At which pressure does the mean nearest-neighbour distance of CuI (zinc blende) reach 2.524 Å, within 0.003 Å? We answer this with LDA calculations in VASP 6.6.1. The calculations are limited to a fixed set of settings, namely 0, 0.5, 1 and 2 GPa.

The search begins at 0 GPa, with a result of 2.543 Å. So far the value is too high. Since pressure usually brings the atoms closer together, the next run moves to the side that this points to, with 0.5 GPa, and gives 2.536 Å.

A straight line through the last two runs reaches the target at about 1.36 GPa. The nearest available setting is 1 GPa, which gives 2.529 Å. We are heading in the right direction but are not there yet. A run at 2 GPa, further along, gives 2.515 Å. No available setting works here. The neighbouring settings 1 GPa and 2 GPa bracket the target of 2.524 Å, yet both miss it by more than the tolerance. The closest result comes from 1 GPa, at 2.529 Å. Drawing a straight line between the two results puts the target at roughly 1.36 GPa.